## Search over isotropic strain for a target pressure of Sc (hcp)

Runs with PBEsol in the unnamed code were carried out on Sc (hcp) to find the isotropic strain that gives a pressure of -3.1 GPa, within 0.3 GPa. Calculations can be carried out only at the following settings: -3, -2.5, -2, -1.5, -1, -0.5, +0.5, +1, +1.5, +2, +2.5 and +3 %.

A first run was made at -1 %, giving 1.8 GPa. The value obtained so far is too high. Since compressing the lattice raises the pressure, the next run is made with +1 %, which gives -1.6 GPa.

Drawing a straight line through the last two results gives about +1.88 % for the target. At +2 %, the nearest setting available, -3.0 GPa was found. This agrees with the target of -3.1 GPa within the tolerance. The search is therefore completed, after three runs.